## Selecting among crystals of three elements by formation energy

The goal is a formation energy of -2.111 eV/atom, within 0.070 eV/atom, and the candidates are 11 crystals of three elements. Calculations with PBE+U in VASP are done for one candidate at a time.

The table below lists the mean atomic mass of each candidate, which is already known.

| candidate | structure | mean atomic mass (u) |
|---|---|---|
| CsMnF3 | P6_3/mmc | 48.97 |
| CaFeF5 | P2_1/c | 27.27 |
| K4Mn3O6 | P-1 | 32.09 |
| CsVO2 | Cmce | 53.96 |
| EuCo9Sn2 | I4_1/amd | 76.65 |
| NbV3O8 | Cm | 31.14 |
| CsV4O8 | Cm | 35.74 |
| CoAuF3 | R-3c | 62.58 |
| BaCoO2 | P3_121 | 57.07 |
| Sr2CoF6 | Cmce | 38.68 |
| Ta2MnO7 | Cm | 52.88 |

Since earlier results for crystals of three elements mostly pair a higher mean atomic mass with a higher formation energy, the mean atomic mass of each candidate serves as a guide to its formation energy.

The first candidate is EuCo9Sn2, and its formation energy comes out at 0.111 eV/atom.

The result is above the target. We therefore move to a crystal with a lower mean atomic mass, namely Sr2CoF6 (38.68 u), which gives -3.581 eV/atom.

A linear estimate from the last two results places the target near a mean atomic mass of 53.80 u. The closest remaining candidate is CsVO2 (53.96 u), which gives -2.165 eV/atom.

The search ends with CsVO2, whose value of -2.165 eV/atom meets the target after three runs.